Here is a search problem. For ZnTe (zinc blende), at which pressure does the phonon-limited electron mobility at 300 K come to 1576.40 cm²/(V s) within 8.00 cm²/(V s)? The runs use PBEsol in Quantum ESPRESSO 7.5. For the mobility, the bands were fitted to HSE06 in VASP, and the electron–phonon couplings come from a GGA in Quantum ESPRESSO. Keep in mind that results can be obtained for 0, 1, 2 and 3 GPa only, so those are the settings we can check.

As a starting point we take 2 GPa, which gives 1547.61 cm²/(V s).

We are below the target and need a second point to find the direction. At 3 GPa, the result is 1574.20 cm²/(V s). The result falls within the tolerance, so the search is finished after two runs.